**A search over crystals of space group R3m for a target elastic constant C11**

We have 10 crystals of space group R3m. We want one with an elastic constant C11 of 107.94 GPa, give or take 5.00 GPa. Each candidate is calculated separately with LDA in CP2K.

The table below lists the volume per atom for each candidate. These values come from earlier calculations.

| candidate | volume per atom (Å³) |
|---|---|
| SbAsTeSe2 | 25.2 |
| Sc2Te2Se | 26.4 |
| ZnSnSe2 | 25.6 |
| Mo2TeSe2S | 20.1 |
| SnSb2Te2Se2 | 28.2 |
| Cd2TeS | 28.8 |
| MgGeN2 | 11.7 |
| InSbTe2Se | 28.3 |
| GaSbTe2Se | 26.7 |
| AlSbTe2Se | 26.7 |

Earlier results for crystals of space group R3m show a trend. Those with a larger volume per atom mostly have a lower elastic constant C11. We use this to guide the choice.

1. Take Sc2Te2Se first. It gives 90.92 GPa.
2. We fell short. So we pick SbAsTeSe2, which has a smaller volume per atom of 25.2 Å³. The result is 105.66 GPa.

This is close enough to 107.94 GPa. So this crystal is the one we wanted.